# Choice of biaxial strain in the (0001) plane for a target mean nearest-neighbour distance of NaBiS2 (R-3m)

Target: a mean nearest-neighbour distance of 2.8333 Å for NaBiS2 (R-3m), within 0.0010 Å. The biaxial strain in the (0001) plane is varied, and each run is calculated with LDA in SIESTA. Results can be obtained for 0, +0.75, +1.5 and +2.25 %, but not for intermediate or other settings.

A first run at +1.5 % gives 2.8474 Å. The result so far is too high. The search continues on the side indicated by the fact that stretching a crystal usually moves its atoms apart, with 0 % giving 2.8337 Å. The result meets the target of 2.8333 Å within tolerance, so the search stops here, after two runs.